A longitudinal speed of sound of 3.99 km/s, to within 0.10 km/s, is sought among 11 crystals of space group R3m. Each candidate in turn is calculated with MACE-MPA-0+D3(BJ) in MACE 0.3.16. The table below gives the mean nearest-neighbour distance of each candidate, taken from earlier calculations.

```
candidate,mean nearest-neighbour distance (Å)
MgGeN2,1.89
AgBiAsI,2.89
Zn2Al2CdO6,1.96
AlGa3SbAs3,2.48
MgZnSe2,2.49
Zn3Cd2Se2S3,2.41
MgZn2CdO4,2.00
In5Sb2AsP2,2.63
LiBrO3,1.74
Al5As3P2,2.40
Y2Al2InN5,2.23
```

Among crystals of space group R3m, a larger mean nearest-neighbour distance has mostly gone with a lower longitudinal speed of sound in earlier results, and the choice of candidates is guided by this.

The first candidate is AlGa3SbAs3, with a longitudinal speed of sound of 4.63 km/s. This is too high, so the next candidate has a larger mean nearest-neighbour distance: In5Sb2AsP2, with 2.63 Å. It gives 3.82 km/s. A straight line through the last two results puts the target at a mean nearest-neighbour distance of about 2.60 Å. Of the candidates left, MgZnSe2 comes closest (2.49 Å), and it gives 4.46 km/s. Summary of the unsuccessful search: according to the rule used and the results to date, the required mean nearest-neighbour distance lies between 2.49 Å and 2.63 Å. No candidate left untried falls in that range. Closest value: 3.82 km/s, obtained for In5Sb2AsP2.